**Matching a required longitudinal speed of sound among crystals of two elements**

The search covers 10 crystals of two elements for a longitudinal speed of sound of 2.4 km/s ± 0.2 km/s. Each candidate is calculated separately with PBEsol in VASP.

The candidates and their mean nearest-neighbour distances, from earlier calculations:

```
candidate	structure	mean nearest-neighbour distance (Å)
NiSe2	Pa-3	2.42
FeW3	Fm-3m	2.67
LiAl	Fd-3m	2.74
CaSn3	Cu3Au type	3.32
NiPd	P6/mmm	2.47
BeO	wurtzite	1.65
AlH3	R-3c	1.72
Li3Ag	P6_3/mmc	2.77
SrSi2	P4_132	2.66
In3Pb	Cmmm	3.27
```

Earlier results for crystals of two elements show that those with a larger mean nearest-neighbour distance mostly have a lower longitudinal speed of sound. This guides the choice of the next candidate. Candidate one, NiPd, yields 5.0 km/s. Li3Ag follows, chosen for its larger mean nearest-neighbour distance of 2.77 Å. Result: 3.8 km/s. The last two results, joined by a straight line, point to a mean nearest-neighbour distance of about 3.12 Å. Next is In3Pb (3.27 Å): 2.5 km/s. The result lies within the tolerance, so the search stops at this crystal.